A formation energy of -0.3481 eV/atom, within 0.0200 eV/atom, is sought among 9 crystals of space group P-6m2 that contain selenium, calculating the candidates one by one with rVV10 in the unnamed plane-wave code.

For each candidate the mean nearest-neighbour distance is known from earlier calculations and appears in the following table.

```
candidate   mean nearest-neighbour distance (Å)
TaFeSe2S2                                 2.468
HgSnSe2                                   2.730
TaCrTe2Se2                                2.676
NbWMo2Se8                                 2.587
ZnSnSe2                                   2.600
GaTlSeS                                   2.590
WSn3Se4S4                                 2.684
WSeS                                      2.508
CdSnSe2                                   2.722
```

Among crystals of space group P-6m2 that contain selenium, a larger mean nearest-neighbour distance has mostly come with a higher formation energy in earlier results, which guides the selection.

Starting with CdSnSe2, the result is -0.2833 eV/atom.

Since the result is too high, TaCrTe2Se2 is taken next, with its smaller mean nearest-neighbour distance of 2.676 Å. It gives -0.3561 eV/atom.

This crystal is therefore the one sought, found after two runs.